This page follows a search among 12 films that contain silicon for an ionisation energy of 6.8 eV, within 0.1 eV. Each candidate gets its own PBE calculation in VASP.

The table below lists the band gap of each candidate from earlier calculations.

```
candidate,crystal structure,film,band gap (eV)
Si2GeC(11-20),R3m,3.6 Å,0.9
Si3Ge(001),P2/m,"20.3 Å, H-capped",0.6
Ga2SiTe(11-20),P3m1,4.1 Å,1.4
Si5SnC6(10-10),P31m,4.8 Å,0.2
Si2SnC3(100),Imm2,9.7 Å,0.3
SiS2(110),I-42d,9.5 Å,2.5
Lu2Si2O7(110),C2/m,15.9 Å,4.2
HfSiO4(110),I4_1/amd,4.7 Å,3.9
CdSiAs2(110),I-42d,8.5 Å,0.8
Sc2Si2O7(110),C2/m,10.2 Å,4.1
HfSiC2(11-20),R3m,6.6 Å,0.8
Si3GeSn2(100),Imm2,"4.2 Å, H-capped",1.3
```

The choice of candidates follows earlier results for films that contain silicon, in which those with a larger band gap mostly show a higher ionisation energy.

We begin with Sc2Si2O7(110) and obtain an ionisation energy of 7.2 eV. Since the value is too high, we try HfSiO4(110), which has a smaller band gap (3.9 eV). It gives 7.8 eV. For HfSiO4(110), the value goes the wrong way, which shows that the band gap is not all that counts. We need a lower result, so we take SiS2(110), with a smaller band gap of 2.5 eV. The calculation gives 6.8 eV. We reach the target with SiS2(110) at 6.8 eV, after three runs in all.